### Crystals of space group R3m that contain carbon: search for a given mean nearest-neighbour distance

We searched 9 crystals of space group R3m that contain carbon for one with a mean nearest-neighbour distance of 2.3146 Å (within 0.0100 Å). Candidates were calculated one after another with MACE-MPA-0 in MACE. For each candidate, the mean atomic mass was known beforehand:

| candidate | mean atomic mass (u) |
|---|---|
| HfV4CN4 | 45.0 |
| Sc2Hf3BC4 | 68.4 |
| HfSi6C7 | 30.8 |
| VWCN | 65.2 |
| Si3GeSnC3 | 39.0 |
| ZrAlCN | 36.1 |
| TiSi6C7 | 21.5 |
| AlGaCO | 31.2 |
| ZrSi6C7 | 24.6 |

We used a trend from earlier results for crystals of space group R3m that contain carbon: those with a higher mean atomic mass mostly have a larger mean nearest-neighbour distance.

We started with Si3GeSnC3, which gave 1.9753 Å.

The result fell short of the target, so we went to Sc2Hf3BC4, whose mean atomic mass of 68.4 u is higher. It gave 2.3145 Å.

The result was within the tolerance, and the search ended with this crystal.